For Cd3PbTe2Se2 (Pm), we search for the biaxial strain in the (010) plane that brings the mean nearest-neighbour distance to 2.7641 Å, accepting any result within 0.0008 Å. All runs use PBE in Quantum ESPRESSO 7.5. Runs are available at -2.4, -1.6, -0.8 and 0 % and at no other settings.

A first calculation at 0 % returns 2.7709 Å.

The value obtained so far is too high. Since stretching a crystal usually moves its atoms apart, the next run uses -1.6 %, which gives 2.7595 Å.

Fitting a straight line through the last two runs, we expect the target near -0.95 %. The closest setting available is -0.8 %, and there the result is 2.7646 Å.

This is within the tolerance, so the search is complete.